My goal was to find, among 11 crystals that contain ruthenium, one whose shear modulus comes to 89.79 GPa within 3.00 GPa. I ran LDA calculations in SIESTA 5.4.2 for one candidate at a time. From earlier calculations, the volume per atom of each candidate is already known:

| candidate | structure | volume per atom (Å³) |
|---|---|---|
| RuO2 | rutile | 10.111 |
| RuSe2 | P6_3/mmc | 19.207 |
| RuO2 | Pa-3 | 9.171 |
| Al2Ru | antifluorite | 15.974 |
| Nb3RuO8 | Immm | 11.151 |
| Ga2RhRu | Heusler | 13.147 |
| Ru2P | antifluorite | 13.621 |
| Ga2CoRu | Heusler | 12.266 |
| ScRu | CsCl type | 15.507 |
| Ni2RuGe6 | P-3m1 | 15.507 |
| AlRu2W | Heusler | 13.785 |

Among crystals that contain ruthenium, a larger volume per atom has mostly gone with a lower shear modulus in earlier results. I let that steer which candidate to try.

The first candidate was RuSe2. Its shear modulus is 18.77 GPa.

Too low. Next I took AlRu2W, whose volume per atom is smaller (13.785 Å³), and got 60.30 GPa.

A straight line through the last two results puts the target at a volume per atom of about 9.935 Å³. Of the crystals left, RuO2 (rutile) comes nearest (10.111 Å³), and it gave 89.29 GPa.

That makes this the crystal I was after, matching 89.79 GPa closely enough.